### Finding the biaxial strain in its plane that gives MnCu2Br6 (single layer) a chosen electron affinity

This section determines the biaxial strain in its plane that brings the electron affinity of MnCu2Br6 (single layer) to 5.96 eV within 0.01 eV. The calculations use PBE in GPAW. The setting must come from the list 0, +0.75, +1.5 and +3 %, as these are the only values at which a run is possible.

The search opens with a run at 0 %. It yields 5.86 eV. The search begins at one end of the available settings. The result lies below the target, which points the search inward. The run with +1.5 % follows and gives 5.92 eV.

A straight line through the last two runs reaches the target at about +2.50 %. The nearest available setting is +3 %, and it gives 5.98 eV. Both +1.5 % and +3 %, two adjacent settings, miss the tolerance, although their results enclose the target 5.96 eV. The best available choice is +3 %, with 5.98 eV. Linear interpolation between the two results gives about +2.50 % as the point where the target lies.